We determine the pressure at which the mean nearest-neighbour distance of Ti3Nb3C4 (P-3m1) reaches 2.1120 Å within 0.0010 Å, using PBEsol calculations in Quantum ESPRESSO. We considered exclusively the values 0, 2.5, 5 and 10 GPa.

A first calculation at 0 GPa returns 2.1199 Å. The value so far is too high. Since pressure usually brings the atoms closer together, the next run uses 5 GPa and gives 2.1085 Å.

The linear estimate from the last two runs is about 3.5 GPa. At 2.5 GPa, nearest to it, the result is 2.1141 Å. Although the target of 2.1120 Å falls between the results for 2.5 GPa and 5 GPa, neither neighbouring setting is within the tolerance. The nearest result, 2.1141 Å, comes from 2.5 GPa. Interpolating linearly gives an estimate of about 3.4 GPa.